Using VASP 6.6.1 with r2SCAN, we calculate the formation energy of 11 crystals of space group Fm-3m, one at a time, until one reaches −2.501 eV/atom within 0.100 eV/atom.

Earlier calculations give the mean nearest-neighbour distance of each candidate, listed below.

| candidate | mean nearest-neighbour distance (Å) |
|---|---|
| Ba2ScNbS6 | 2.6510 |
| HfNbPb2O6 | 2.1977 |
| Cs2RbBiH6 | 2.4957 |
| Rb2CoF6 | 2.1065 |
| InF3 | 2.3329 |
| TaW3 | 2.7599 |
| Cs2ZrCl6 | 2.7510 |
| Sr2CoWO6 | 2.1086 |
| Sr2ZrGeO6 | 2.0961 |
| KBaV2O6 | 2.0903 |
| Cs3ScBr6 | 3.0438 |

For crystals of space group Fm-3m, earlier results suggest that the formation energy is mostly higher where the mean nearest-neighbour distance is larger, and the search follows this trend. The first result, for Sr2ZrGeO6, is −3.101 eV/atom. Since the value falls short, we try InF3, whose mean nearest-neighbour distance is larger at 2.3329 Å. It gives −2.304 eV/atom. By a linear estimate the target lies at a mean nearest-neighbour distance of about 2.2744 Å. HfNbPb2O6 (2.1977 Å) is the nearest candidate left and gives −2.497 eV/atom. The search ends here, since this crystal is the one that matches −2.501 eV/atom.